### Crystals that contain vanadium: selection by linear thermal expansion coefficient at 300 K

Which of 11 crystals that contain vanadium has a linear thermal expansion coefficient at 300 K of 3.9 ×10⁻⁶/K, within 0.1 ×10⁻⁶/K? To answer this, the linear thermal expansion coefficient at 300 K is computed with PBEsol, using VASP, for one candidate at a time.

From earlier calculations, the formation energy is known for every candidate. The values are shown below.

```
candidate  structure  formation energy (eV/atom)
NbVIr6         Fm-3m                       -0.55
Ti2VCN2       I4/mmm                       -1.46
VSi2          P6_222                       -0.59
ScVO4           Cmcm                       -2.96
LuYV2O8        I-4m2                       -3.10
V2C        CdI2 type                       -0.53
VWSi4         P4/mmm                       -0.50
VRuN          P4/nmm                       -0.73
VAlO4           Cmcm                       -2.69
NbV        CsCl type                        0.05
VPt           P4/mmm                       -0.58
```

For crystals that contain vanadium, earlier results show a general trend: where the formation energy is higher, the linear thermal expansion coefficient at 300 K is mostly larger. This trend guides the choice. The first candidate is V2C, whose linear thermal expansion coefficient at 300 K comes out as 5.0 ×10⁻⁶/K. Because the last result is too high, the search moves to a crystal with a lower formation energy, namely VRuN (-0.73 eV/atom). The result is 7.2 ×10⁻⁶/K. Contrary to the rule of thumb, VRuN gives a value further from the target. This shows that the formation energy does not decide the outcome alone, and the search goes on. Since the result is above the target, a crystal with a lower formation energy is chosen next. This is ScVO4, whose formation energy is -2.96 eV/atom, and its result is 5.1 ×10⁻⁶/K. This is too high, so the next candidate should have a lower formation energy: LuYV2O8, with -3.10 eV/atom. It gives 3.9 ×10⁻⁶/K. Since this result is within the tolerance of the target value, the search among the candidates is complete.